**Adjusting pressure to reach a specified volume per atom in Ge (diamond)**

The aim is to find the pressure at which Ge (diamond) has a volume per atom of 22.3 Å³, within 0.1 Å³. Each run is an r2SCAN calculation in VASP. Runs are possible at 0, 2, 4 and 8 GPa only.

The first run, at 0 GPa, gives 22.9 Å³.

The search moves to 2 GPa, because the value is too high and pressure lowers the volume per atom. At 2 GPa the result is 22.3 Å³.

That meets the target of 22.3 Å³. Search complete.